For Al4InP5 (R3m), we search for the strain along [0001] under uniaxial stress that gives a maximum zone-centre phonon frequency without LO shift of 467.64 cm⁻¹ within 0.60 cm⁻¹. The runs use PBE in VASP 6.6.1. Calculations are available only at -3, -2, -1 and 0 %.

At −1 %, the result is 462.93 cm⁻¹.

Too low so far. With one run, the way is unclear. We test −2 %, which gives 467.29 cm⁻¹.

This value is close enough to 467.64 cm⁻¹. The search is complete after two runs.